# Finding a target formation energy among crystals that contain tungsten

Calculations with r2SCAN in the unnamed code are used to identify which of 12 crystals that contain tungsten has a formation energy of -2.04 eV/atom, to within 0.04 eV/atom. They are done one candidate at a time.

The following table gives the mean nearest-neighbour distance of the candidates, as obtained in earlier calculations.

```
candidate  structure  mean nearest-neighbour distance (Å)
VWSi4           Cmmm                               2.5660
WMoPb2O8         I-4                               1.9203
ZrNb2WN4        P3m1                               2.1813
Ta2IrW        P4/mmm                               2.7730
Pt2WMo        P4/mmm                               2.7169
Nb3W           Fm-3m                               2.8244
Ta3WSi8           C2                               2.5221
TaRuWMo        F-43m                               2.7301
Hf2W5N7         C2/m                               2.1723
Hf4WSi5         R-3m                               2.6208
V4W3          I4/mmm                               2.6384
Pd2W          I4/mmm                               2.7123
```

In earlier results for crystals that contain tungsten, the mean nearest-neighbour distance and the formation energy mostly rise together: a larger mean nearest-neighbour distance goes with a higher formation energy. This is used to select the next candidate.

1. For TaRuWMo, taken first, the result is -0.12 eV/atom.
2. The result exceeds the target. The next candidate therefore has a smaller mean nearest-neighbour distance: WMoPb2O8 (1.9203 Å), which gives -2.03 eV/atom.

This agrees with the target of -2.04 eV/atom within the tolerance, which identifies the crystal sought after two runs.